### Finding a chosen minimum direct gap among crystals of two elements

Question: which of 9 crystals of two elements has a minimum direct gap of 1.789 eV, within 0.100 eV? The minimum direct gap is calculated for one candidate at a time, with PBEsol in GPAW. From previous calculations, the formation energy of each candidate is listed below.

| candidate | structure | formation energy (eV/atom) |
|---|---|---|
| ZnCl2 | I-42d | −1.19 |
| BaBr2 | Pnma | −2.40 |
| Na3P | P6_3/mmc | −0.34 |
| In3Ru | P4_2/mnm | −0.16 |
| RuAs2 | Pnnm | −0.42 |
| HgTe | P3_121 | −0.08 |
| Mg3Sb2 | Pn-3m | −0.25 |
| CuBr | wurtzite | −0.33 |
| NbN | I4_1md | −1.33 |

For crystals of two elements, earlier results link a higher formation energy with a smaller minimum direct gap in most cases. Candidates are picked with this in mind.

1. The first calculation, for Mg3Sb2, gives 0.471 eV.
2. To bring the value up, ZnCl2 is chosen (formation energy −1.19 eV/atom, lower). Result: 4.024 eV.
3. Linear estimate: target at a formation energy near −0.60 eV/atom. Of the remaining candidates, RuAs2 at −0.42 eV/atom comes closest. Result: 0.799 eV.

Search ends without a match. From the results so far and the rule guiding the search, the wanted crystal should have a formation energy between −1.19 eV/atom and −0.42 eV/atom, but none of the untried candidates falls in that range. Closest result: RuAs2, with 0.799 eV. Total: three runs.